## Searching crystals of space group I-4m2 for a wanted effective electron mass

Using r2SCAN in the unnamed plane-wave code, we calculate the effective electron mass of 11 crystals of space group I-4m2, one at a time, until we find one at 1.058 mₑ within 0.040 mₑ. Here are the values of band gap for the candidates, known from earlier calculations.

| candidate | band gap (eV) |
|---|---|
| Li2ScInO4 | 3.7 |
| LuScNb2O8 | 4.1 |
| LuNbSiGeO8 | 3.3 |
| Al2CuAsTe2 | 1.2 |
| AlGa2In2Sb5 | 0.4 |
| Ga2AgAsSe2 | 0.4 |
| AlGa2N3 | 2.9 |
| MgZn2Hg2Te5 | 0.7 |
| MgZn4O5 | 1.6 |
| HfSi2GeO8 | 2.2 |
| Ga2InP3 | 1.6 |

Earlier results show that, for crystals of space group I-4m2, the effective electron mass is mostly larger where the band gap is larger. This is the rule we use to pick candidates.

We begin with MgZn4O5, which gives 0.235 mₑ. Too low. The next candidate should have a larger band gap, so we pick AlGa2N3, with 2.9 eV, and get 0.224 mₑ. With AlGa2N3 we ended up further from the target, contrary to the rule of thumb. Clearly band gap does not decide everything, and we continue. We are too low, which points to a crystal with a larger band gap. With 4.1 eV, LuScNb2O8 fits, and it gives 1.073 mₑ. This is the crystal that meets the target, found after three runs.